For WSi2 (I4/mmm), the thickness of a film with (001) faces is sought at which the density of states near the Fermi level equals 0.246 states/eV per atom to within 0.030 states/eV per atom. The runs use r2SCAN in GPAW 26.7.0. Before these calculations, the structures were relaxed with PBEsol. Calculations can be done at 3.9, 7.8, 11.7 and 15.7 Å and at no other setting.

The first run, at 11.7 Å, gives 0.342 states/eV per atom. This is too high, and one run does not show which way to go, so a second run is made at 3.9 Å. It gives 1.027 states/eV per atom. The direction of the last step was wrong. A run on the other side, at 15.7 Å, gives 0.255 states/eV per atom. The result lies close enough to 0.246 states/eV per atom, so the search stops after three runs.

Every run described above is included in the table below, which keeps the order in which the runs were made.

```
thickness (Å)  DOS within 0.2 eV of the Fermi level (states/eV per atom)
11.7                                                               0.342
3.9                                                                1.027
15.7                                                               0.255
```